Adjusting share of O replaced by S to reach a set mean nearest-neighbour distance in Mg2ZnCdO4 (Pm)

The aim was to find the share of O replaced by S at which the mean nearest-neighbour distance of Mg2ZnCdO4 (Pm) reached 2.389 Å, within 0.020 Å. Calculations with PBEsol in VASP were used to answer this. The set of settings at which runs could be made was restricted to 0, 25, 50, 75 and 100 %.

Starting at 0 %, the calculated value was 1.990 Å. The first run sat at one end of the range of settings and fell short of the target. With settings left on one side only, 50 % was chosen next. It gave 2.095 Å. The previous step moved in the right direction without reaching the target, so the search continued at 75 %, which gave 2.178 Å. Continuing in the same direction, the next run was made at 100 %. The result was 2.394 Å. This was within the tolerance of the target, and the search ended after four runs. Between the runs made, the value of exactly 2.389 Å corresponded to about 99.4 %.

The table below lists every run described above, in the order in which it was carried out.

```
share replaced (%)  mean nearest-neighbour distance (Å)
0                                                 1.990
50                                                2.095
75                                                2.178
100                                               2.394
```